# Finding a given effective electron mass among crystals of three elements

I looked for a crystal among 8 crystals of three elements with an effective electron mass of 0.153 mₑ within 0.020 mₑ, calculating one candidate at a time with PBE+SOC in SIESTA 5.4.2. Structure relaxation was done earlier, with PBEsol. Previous calculations provide the minimum direct gap for all candidates, as follows:

| candidate | minimum direct gap (eV) |
|---|---|
| MgCdTe2 (P3m1) | 1.3 |
| CsNaH2 (R-3m) | 2.4 |
| Si2SnO6 (C2) | 3.6 |
| Ga2InP3 (I-4m2) | 1.4 |
| MgCdSe2 (P3m1) | 1.5 |
| CdSnSe2 (R3m) | 0.8 |
| Si2GeO6 (C2) | 4.9 |
| ZnCdSe2 (P3m1) | 0.8 |

Earlier results for crystals of three elements show that those with a larger minimum direct gap mostly have a larger effective electron mass. I used this to choose the candidates. The search begins with Ga2InP3, whose effective electron mass is 0.118 mₑ. The value is too low, so a larger minimum direct gap is needed. MgCdSe2, at 1.5 eV, gives 0.134 mₑ. This crystal is the one being sought, so the search ends after two runs.